## Screening crystals of three elements for a target band gap

Question: which of 13 crystals of three elements has a band gap of 3.03 eV, within 0.20 eV? The band gap is calculated with HSE06@PBE in GPAW, one candidate at a time. Structures come from an earlier relaxation with r2SCAN.

Below, the mean atomic mass of each candidate, known in advance.

```
candidate  structure  mean atomic mass (u)
CsAgO           Cmcm                  85.6
ZnGe3O7           C2                  35.9
Ru2SiGe         P2_1                  75.7
WMo2Sn6         C222                 120.9
Mg2SeS        P4/mmm                  39.9
Ge3Sn3N8         P-6                  49.0
Cd4TeS3           Cm                  84.2
Zr3HfO8         Amm2                  48.3
Ca5Ga2As6       Pbam                  60.7
KNbO3            R3m                  36.0
CsInS2        I4/mcm                  78.0
Sr3Nb2O8        R-3m                  44.4
Ga3SbN4           Cm                  48.4
```

Since a higher mean atomic mass has mostly meant a smaller band gap for crystals of three elements in earlier results, the next candidate is picked by its mean atomic mass. First candidate: Zr3HfO8, with a band gap of 6.18 eV. This is too high. The next candidate should have a higher mean atomic mass. CsAgO, at 85.6 u, gives 2.59 eV. A straight line through the two latest results reaches the target at a mean atomic mass of about 81.0 u. Next is CsInS2, the closest left at 78.0 u, giving 3.13 eV. This crystal is the one the search was looking for.